A target formation energy among crystals that contain tungsten

The search covers 14 crystals that contain tungsten for a formation energy of −2.1342 eV/atom, within 0.1000 eV/atom. Each candidate is run separately with r2SCAN+rVV10 in the unnamed code.

The table lists the mean nearest-neighbour distance of each candidate, as known from earlier calculations.

| candidate | mean nearest-neighbour distance (Å) |
|---|---|
| IrW (P4/mmm) | 2.7499 |
| W3MoSe8 (P-6m2) | 2.5297 |
| WMoS4 (P-6m2) | 2.4050 |
| SrW2O6 (C2/m) | 1.9644 |
| NbWSe3S (Pmm2) | 2.5006 |
| WMoO6 (P2_1/m) | 1.7678 |
| TiV4RuW2O20 (Pm) | 1.7420 |
| Ru4W (I4/m) | 2.6475 |
| V2RuWO10 (Pmn2_1) | 1.7507 |
| Ru8W (I4/mmm) | 2.6646 |
| Cu4W (I4/m) | 2.4842 |
| Ba2CaWO6 (I4/m) | 2.1360 |
| Ti2AlW (P4/mmm) | 2.7308 |
| NbWSe4 (P-6m2) | 2.5649 |

Among crystals that contain tungsten, those whose mean nearest-neighbour distance is larger have mostly shown a higher formation energy in earlier results. The search uses this as a guide.

Starting with Ru8W, the calculated formation energy is 0.1017 eV/atom. To come down, the next choice is WMoO6, whose mean nearest-neighbour distance of 1.7678 Å is smaller. It gives −2.1633 eV/atom. The result meets the target of −2.1342 eV/atom, which ends the search with this crystal.